### Picking, from crystals of space group R-3m, a crystal with a chosen bulk modulus

Problem: which of 11 crystals of space group R-3m has a bulk modulus of 281.4 GPa, within 8.0 GPa? The bulk modulus is calculated for one candidate at a time with MACE-MPA-0 in MACE. The mean nearest-neighbour distance of each candidate is known from earlier calculations and is listed in the table below.

| candidate | mean nearest-neighbour distance (Å) |
|---|---|
| Hf3W2N5 | 2.2222 |
| TaCrC2 | 2.1114 |
| CoNi2RuSi8 | 2.3495 |
| Zr5P3C2 | 2.4818 |
| AlGa | 2.8864 |
| Sc4VN5 | 2.1873 |
| Al4Cu | 2.6982 |
| ZrSnH4 | 2.0828 |
| Cd4SnS5 | 2.7695 |
| Hf3Cr2N5 | 2.1541 |
| FePd | 2.6905 |

Earlier results for crystals of space group R-3m show that those with a larger mean nearest-neighbour distance mostly have a lower bulk modulus. This guides the choice of the next candidate.

Starting with FePd, the calculation gives a bulk modulus of 163.6 GPa. To bring the value up, the next candidate has a smaller mean nearest-neighbour distance: Hf3W2N5 (2.2222 Å). It returns 283.4 GPa. Here we have found the crystal in question, and no further run is needed.